We look among 13 crystals of three elements for one with a minimum direct gap of 0.82 eV, within 0.20 eV. The minimum direct gap is calculated for one candidate at a time, with PW91 in Quantum ESPRESSO 7.5. The structures come from an earlier relaxation with PBEsol.

For each candidate, the known mean atomic mass is given below.

| candidate | mean atomic mass (u) |
|---|---|
| Al3SbAs2 (P3m1) | 58.8 |
| ZnAl2O4 (spinel) | 26.2 |
| Si2CN4 (Aea2) | 17.7 |
| Al5As3P2 (Imm2) | 42.2 |
| TiSiC2 (P3m1) | 25.0 |
| ScAlN2 (C2/m) | 25.0 |
| Al2GaSb3 (Imm2) | 81.5 |
| Pb2SeS (P4/nmm) | 131.4 |
| Al2GaP3 (Imm2) | 36.1 |
| LiAgCl2 (R-3m) | 46.4 |
| Al2GaAs3 (Imm2) | 58.1 |
| In3BN4 (P3m1) | 51.4 |
| ZrHfSe4 (P4/nbm) | 97.6 |

Earlier results for crystals of three elements show that a higher mean atomic mass mostly goes with a smaller minimum direct gap. This guides the choice.

1. For TiSiC2, the first candidate, the minimum direct gap is 1.38 eV.
2. Since the value is too high, we try Al2GaP3. Its mean atomic mass of 36.1 u is higher. The result is 1.92 eV.
3. Al2GaP3 breaks the rule of thumb. Its result lies further from the target. Other factors besides mean atomic mass matter. The search continues. Since the value is too high, we try Al3SbAs2. Its mean atomic mass of 58.8 u is higher. The result is 0.68 eV.

This crystal is the one sought, and the search stops.